Calculations with PBE+D3(BJ) in VASP 6.6.1 are used to search 9 crystals that contain tellurium. The target is a maximum zone-centre phonon frequency without LO shift of 282.4 cm⁻¹, with a tolerance of 4.0 cm⁻¹. One candidate is calculated at a time.

For each candidate, the mean nearest-neighbour distance has already been calculated. We collect these values here.

```
candidate  structure  mean nearest-neighbour distance (Å)
Ga4Te2SeS         Pm                                2.474
WMoTe2S2          Cm                                2.514
TiSnTe4         P2/m                                2.793
ScSbTeSe2        R3m                                2.791
Ga4TeSe2S       P3m1                                2.467
Mg3Te2Se        P3m1                                2.665
Bi2Te2S          R3m                                2.971
Ga4TeSe3        P3m1                                2.487
GaBiTe2Se        R3m                                2.877
```

The choice is guided by a trend. For crystals that contain tellurium, those with a larger mean nearest-neighbour distance mostly show a lower maximum zone-centre phonon frequency without LO shift. The first candidate is WMoTe2S2. Its maximum zone-centre phonon frequency without LO shift comes out as 403.3 cm⁻¹. This is too high. The next candidate should have a larger mean nearest-neighbour distance. We take GaBiTe2Se, with a mean nearest-neighbour distance of 2.877 Å. It gives 173.5 cm⁻¹. Drawing a straight line through the last two points, we expect the target at a mean nearest-neighbour distance of roughly 2.705 Å. We take Mg3Te2Se (2.665 Å), the nearest remaining. The result is 309.1 cm⁻¹. The value is too high. A larger mean nearest-neighbour distance is called for, so ScSbTeSe2 comes next (2.791 Å). The result is 257.5 cm⁻¹. This search closes without a result after four runs. Its guiding rule and the values found so far point to a mean nearest-neighbour distance above 2.665 Å and below 2.791 Å. No candidate left untried lies in that window. The best approach was 257.5 cm⁻¹, for ScSbTeSe2.